This search goes through 11 crystals of space group P3m1 that contain germanium looking for a mean nearest-neighbour distance of 2.3989 Å, within 0.0200 Å. We run PBE in VASP on one candidate at a time. The table gives the known mean atomic mass of each candidate.

```
candidate   mean atomic mass (u)
Si2Ge3Pb                      80
HfSi2GeSe8                    78
MgGeP2                        40
ZrGe2Sn                       89
Si7Ge5                        47
NbSi4Ge2C3                    39
MgAl2GeC                      33
GeSn2Pb4C                    144
Pt2Ir2SiGe                   146
Si3Ge2Sn                      58
ZrSi4Ge2C3                    38
```

Among crystals of space group P3m1 that contain germanium, a higher mean atomic mass has mostly gone with a larger mean nearest-neighbour distance in earlier results, so that is our guide here.

Our first calculation, for ZrSi4Ge2C3, gives 2.1155 Å.

That is too low, so we moved to a crystal with a higher mean atomic mass: ZrGe2Sn, at 89 u. It gives 2.7965 Å.

From the last two points, a straight line suggests a mean atomic mass of about 59 u. We picked Si3Ge2Sn, the closest remaining candidate at 58 u, and got 2.4508 Å.

The straight line through the last two results reaches the target at a mean atomic mass of about 53 u, so Si7Ge5, with 47 u, is next. It comes out at 2.4008 Å.

So this is the crystal we were looking for, and the search ends after four runs.